### Which uniaxial strain along y brings SnTe (rock salt) to the wanted pressure?

We calculate the pressure of SnTe (rock salt) with r2SCAN in the unnamed code at several values of the uniaxial strain along y, and stop when it reaches −1.4 GPa within 0.1 GPa. At present the workflow accepts just the settings -2.98, -2.32, -0.85, -0.13 and +3.7 %.

The first run, at −2.32 %, gives 1.2 GPa. The current value is too high, and stretching a crystal lowers the pressure in it. The next run therefore uses −0.13 % and returns 0.1 GPa. By a linear estimate, the target lies at about +2.86 %. The run at +3.7 %, the nearest available setting, gives −1.3 GPa. That meets the tolerance, and the search for −1.4 GPa ends here.